Target mean nearest-neighbour distance for SiO2 (rutile): scan of biaxial strain in the (001) plane

Sought: the biaxial strain in the (001) plane at which SiO2 (rutile) has a mean nearest-neighbour distance of 1.7545 Å, within 0.0007 Å. Calculations with non-SCC DFTB in DFTB+. Calculations can be run at -0.75, 0, +0.75 and +1.5 % and at no other settings.

At +0.75 % the value is 1.7568 Å. As stretching a crystal usually moves its atoms apart, a value that is too high points to 0 %. That run gives 1.7543 Å. That matches 1.7545 Å within tolerance, and the search stops here, after two runs.